We determine the biaxial strain in the (100) plane at which the density of Si3GeO8 (C2/m) reaches 4.90 g/cm³ within 0.02 g/cm³, using PET-MAD-S 1.6 calculations in UPET 0.3.1. We considered exclusively the values -3, -1.5, 0, +1.5 and +3 %.

A first calculation at 0 % returns 4.83 g/cm³. The value so far is too low. Since stretching a crystal usually lowers its density, the next run uses -1.5 % and gives 4.91 g/cm³. This lies within the tolerance of the target, so the search ends after two runs. The interpolated setting for exactly 4.90 g/cm³ is about -1.31 %.